# Adjustment of biaxial strain in the (100) plane to meet an in-plane stress specification for Si5Ge3 (Amm2)

The task is to locate the biaxial strain in the (100) plane at which Si5Ge3 (Amm2) reaches an in-plane stress of 3.470 GPa, with a tolerance of 0.400 GPa. Calculations were done with Tersoff in LAMMPS. Runs are available only at -2, -1, +1 and +2 %.

Run 1 was made at −2 % and gave −4.131 GPa. At this stage the value is too low. Given that more stretching needs more tensile stress, −1 % is the setting to try. It returns −1.995 GPa. Drawing a straight line through the last two results puts the target near +1.6 %. At +2 %, the nearest setting available, the result is 3.594 GPa. This lies within tolerance of the target of 3.470 GPa, and the search ends after three runs.

The table below gives every run from this memo, in order of execution.

| strain (%) | in-plane stress (GPa) |
|---|---|
| −2 | −4.131 |
| −1 | −1.995 |
| 2 | 3.594 |